## Finding the biaxial strain in the (001) plane that gives ZrPt3Si4 (Pm) a chosen in-plane stress

At which biaxial strain in the (001) plane does the in-plane stress of ZrPt3Si4 (Pm) reach -4.2 GPa, within 0.4 GPa? This section answers the question with SevenNet-l3i5 calculations in SevenNet. You may choose only among -3, -1.5, +1.5 and +3 %, since no other settings can be run.

A first calculation at +1.5 % yields 1.8 GPa. To correct a value that is too high, we use the fact that more stretching needs more tensile stress. This leads to -1.5 %, and the run gives -2.2 GPa. A linear estimate from the last two runs puts the target near -3.0 %. The nearest setting we can use is -3 %. It gives -4.5 GPa. With this result close enough to -4.2 GPa, the search ends after three runs.